# A search over pressure for a target lattice parameter a of In (I4/mmm)

Using PBE in VASP 6.6.1, we look for the pressure at which the lattice parameter a of In (I4/mmm) comes to 3.419 Å, with a tolerance of 0.006 Å. We can only run the calculations at 0, 1, 2, 3 and 4 GPa.

We start at 0 GPa and obtain 3.461 Å.

So far the result is too high. We know that pressure usually shortens the lattice parameters. This points to 1 GPa, which yields 3.431 Å.

The last change helps but falls short, so the next run goes further, to 3 GPa. It yields 3.373 Å.

The target lies between the results at 1 GPa and 3 GPa, so we run next at 2 GPa, between the two. This gives 3.402 Å.

Settings 1 GPa and 2 GPa sit next to each other, and their results enclose 3.419 Å. Neither one is close enough, so the search ends without a match. The nearest result comes from 1 GPa (3.431 Å). Interpolating linearly between them gives about 1.4 GPa.